We searched 14 sheets that contain oxygen for an ionisation energy of 4.699 eV (tolerance 0.200 eV), calculating one candidate after another with LDA in CP2K.

The table gives the band gap of each candidate, taken from earlier calculations.

```
candidate          form  band gap (eV)
BiBrO      single layer          2.243
AlClO          3 layers          5.827
YBrO       single layer          4.728
BiSbBr2O2  single layer          1.715
GeO        single layer          2.097
PbO            2 layers          2.260
CdMoSeO6   single layer          3.119
SnO2       single layer          2.763
Ge3Sb2O9       2 layers          3.462
SnPbO2         2 layers          1.069
MgSnO2     single layer          1.966
Si2CO2         2 layers          2.695
BiClO          2 layers          2.405
SnO            2 layers          0.821
```

The choice is guided by earlier results for sheets that contain oxygen: in these, a larger band gap usually comes with a higher ionisation energy. Starting with Si2CO2, we obtain 7.611 eV. The result is above the target, so we moved to SnO, whose band gap is smaller at 0.821 eV. It gives 4.769 eV. At 4.769 eV, SnO meets the target, and the search needed two runs.